The formation energy of crystals that contain zirconium and a search for a set value

Among 16 crystals that contain zirconium, we search for a formation energy of -2.9889 eV/atom, with a tolerance of 0.1000 eV/atom. The formation energy is calculated for one candidate after another, with PBEsol in GPAW 26.7.0.

For each candidate, the mean nearest-neighbour distance is already known from earlier calculations. The table shows these values.

<table>
<tr><th>candidate</th><th>structure</th><th>mean nearest-neighbour distance (Å)</th></tr>
<tr><td>ZrPb2O6</td><td>P-3m1</td><td>2.2250</td></tr>
<tr><td>SrZrO3</td><td>cubic perovskite</td><td>2.2330</td></tr>
<tr><td>CsRbZrF6</td><td>P-3m1</td><td>2.2276</td></tr>
<tr><td>Zr3HfSi4Ge4</td><td>C222</td><td>2.6769</td></tr>
<tr><td>ZrNb7</td><td>P2/m</td><td>2.7957</td></tr>
<tr><td>ZrNbCN</td><td>R3m</td><td>2.2306</td></tr>
<tr><td>ZrTa3Si4</td><td>Pm</td><td>2.5169</td></tr>
<tr><td>ZrTiNb2Si4</td><td>Pmm2</td><td>2.5977</td></tr>
<tr><td>ZrTe</td><td>NiAs type</td><td>2.8924</td></tr>
<tr><td>ZrTeO4</td><td>Cmmm</td><td>2.1069</td></tr>
<tr><td>ZrTiO4</td><td>Pc</td><td>1.9129</td></tr>
<tr><td>ZrHfAl2Pd2</td><td>P-62m</td><td>2.6640</td></tr>
<tr><td>ZrHf2TiSe8</td><td>I-4</td><td>2.5471</td></tr>
<tr><td>ZrTl2NiTe4</td><td>I-42m</td><td>2.7401</td></tr>
<tr><td>Zr2HfGeO8</td><td>C222</td><td>1.9776</td></tr>
<tr><td>ZrHf2NbO8</td><td>Amm2</td><td>2.0571</td></tr>
</table>

For crystals that contain zirconium, earlier results show that the mean nearest-neighbour distance and the formation energy mostly rise together. So a larger mean nearest-neighbour distance points to a higher formation energy. I chose candidates with this in mind.

The search begins with ZrTiO4. Its formation energy is -3.3144 eV/atom. This is too low. So we pick a crystal with a larger mean nearest-neighbour distance: Zr2HfGeO8, with 1.9776 Å. It gives -3.0130 eV/atom. It meets the target within the tolerance. The search needed two runs to find this crystal.